The question was at which biaxial strain in the (001) plane the minimum direct gap of YScNb2O8 (P2) reaches 3.47 eV, to within 0.01 eV. I've tried to answer it with PBEsol calculations in GPAW. The calculations can only be run at -1.5, -0.75, 0, +0.75 and +1.5 %.

Starting at +1.5 %, I obtained 3.60 eV.

The first run used a setting at one end of the range, and its result was too high. That leaves only the settings on one side, so I tried +0.75 % next, which gave 3.56 eV.

Drawing a straight line through the last two results gives about -0.94 % for the target. The closest setting I could use was -0.75 %, and there the result was 3.49 eV.

Fitting a straight line to the last two runs points to about -1.18 %. The run at -1.5 %, as close to that as the settings allow, gave 3.47 eV.

That falls within the tolerance, so no further runs were needed.

All the runs are set out below in chronological order.

| strain (%) | minimum direct gap (eV) |
|---|---|
| 1.5 | 3.60 |
| 0.75 | 3.56 |
| -0.75 | 3.49 |
| -1.5 | 3.47 |